### WP2 (Cmc2_1): finding the thickness of a film with (010) faces that gives a chosen density of states near the Fermi level

This search looks for the thickness of a film with (010) faces that brings the density of states near the Fermi level of WP2 (Cmc2_1) to 0.359 states/eV per atom, with a tolerance of 0.020 states/eV per atom, using PBE calculations run in CP2K. These calculations start from structures that had previously been relaxed with PBEsol. The calculations are restricted to the following settings: 5.6, 11.1, 16.7 and 22.3 Å.

The initial setting is 22.3 Å, and it gives 0.282 states/eV per atom.

With the first run at the extreme setting and its value too low, there is no room to move outward. The search proceeds with 16.7 Å and obtains 0.315 states/eV per atom.

Going further in the same direction, to 11.1 Å, gives 0.371 states/eV per atom.

The search is therefore complete after three runs.